The goal is a surface energy of 0.434 J/m², with a tolerance of 0.030 J/m², among 10 films with (11-20) faces. We work through them one by one with PET-OMat-S+D3(BJ) calculations in UPET 0.3.1.

So before starting, here is the mean nearest-neighbour distance of each candidate, as found in earlier calculations.

| candidate | crystal structure | film | mean nearest-neighbour distance (Å) |
|---|---|---|---|
| ZnHgO2(11-20) | P3m1 | 10.0 Å | 1.99 |
| Y2Ni2SiTe(11-20) | R3m | 4.3 Å | 2.45 |
| In5SbP4(11-20) | R3m | 4.2 Å | 2.55 |
| GaInAsP(11-20) | R3m | 6.2 Å | 2.42 |
| InSb(11-20) | wurtzite | 9.4 Å | 2.84 |
| Al2PN(11-20) | R3m | 5.2 Å | 1.97 |
| AlInAsP(11-20) | R3m | 8.1 Å | 2.43 |
| GaInBiAs(11-20) | R3m | 4.5 Å | 2.57 |
| RbKCl2(11-20) | R-3m | 6.8 Å | 3.14 |
| Ga2In3Sb2As3(11-20) | R3m | 8.8 Å | 2.59 |

For films with (11-20) faces, the mean nearest-neighbour distance and the surface energy have mostly moved in opposite directions in earlier results: a larger mean nearest-neighbour distance, a lower surface energy. That tells us where to look next. Let's begin with In5SbP4(11-20). Its surface energy is 0.589 J/m². We're over the target, so the next candidate should have a larger mean nearest-neighbour distance. Ga2In3Sb2As3(11-20) has 2.59 Å, and it comes out at 0.580 J/m². The value is above the target, so we move to InSb(11-20), with its larger mean nearest-neighbour distance of 2.84 Å. It gives 0.493 J/m². Using a straight line through the two latest results, we'd want a mean nearest-neighbour distance of about 3.01 Å. Among those left, RbKCl2(11-20) is nearest at 3.14 Å, and its result is 0.340 J/m². Think of it as an interval on the number line, from 2.84 Å to 3.14 Å. That's where the mean nearest-neighbour distance ought to be, given the results and the rule behind the search. Every untried candidate lies outside it. The nearest point we actually reached is InSb(11-20), at 0.493 J/m², so the search ends there.